We want the share of Ge replaced by Si at which TiNiGe (Pnma) has a formation energy of -0.80 eV/atom, to within 0.01 eV/atom. To find it we run PBE in VASP at several settings. Calculations can be done at 0, 25, 50, 75 and 100 %, and at no other setting.

Our first setting is 25 %. It gives -0.72 eV/atom.

Too high, but one point says nothing about the direction. A second run at 0 % gives -0.68 eV/atom.

Drawing a straight line through the last two points puts the target near 75 %. So we go to 75 %, which gives -0.80 eV/atom.

That is within the tolerance, so the search ends here.

The table below collects every run mentioned so far, kept in the order it was carried out.

| share replaced (%) | formation energy (eV/atom) |
|---|---|
| 25 | -0.72 |
| 0 | -0.68 |
| 75 | -0.80 |